Finding the share of W replaced by Ta that gives WSiGe (Cm) a chosen lattice parameter c

At what share of W replaced by Ta does the lattice parameter c of WSiGe (Cm) reach 12.901 Å, within 0.020 Å? Calculations with r2SCAN in the unnamed plane-wave code answer this. Runs are possible only at 0, 25, 50, 75 and 100 %.

The first run, at 25 %, gives 12.753 Å. This is too low. With a single run the direction is unknown, so we test 0 % and get 12.656 Å. The value moved away from the target. The next run is at 75 %, on the other side. It gives 12.895 Å. The target is 12.901 Å, and this result lies within the tolerance. We stop here.